### Screening crystals of space group Pm-3 by density of states near the Fermi level

Task: among 11 crystals of space group Pm-3, find one with a density of states near the Fermi level of 1.509 states/eV per atom, within 0.030 states/eV per atom. Each candidate is calculated separately with PBEsol in Quantum ESPRESSO.

Before starting, look at the volume per atom of the candidates, which earlier calculations provide:

```
candidate  volume per atom (Å³)
V6PdPt                   13.395
Ta6CuAu                  16.800
PtIrMo6                  15.115
Nb6GaSn                  17.477
CoPtW6                   15.006
V6FePt                   12.770
AgPtMo6                  15.305
Nb6InCd                  18.022
V6FePd                   12.732
Nb6AlGa                  16.875
V6FeNi                   12.140
```

Earlier results for crystals of space group Pm-3 show that those with a larger volume per atom mostly have a higher density of states near the Fermi level, and this guides the choice.

1. As a first candidate, V6FePd gives 0.806 states/eV per atom.
2. That is too low, so the next candidate should have a larger volume per atom: Nb6InCd, with 18.022 Å³. It gives 1.519 states/eV per atom.

This crystal matches the target of 1.509 states/eV per atom within the tolerance, so it is the one we were looking for.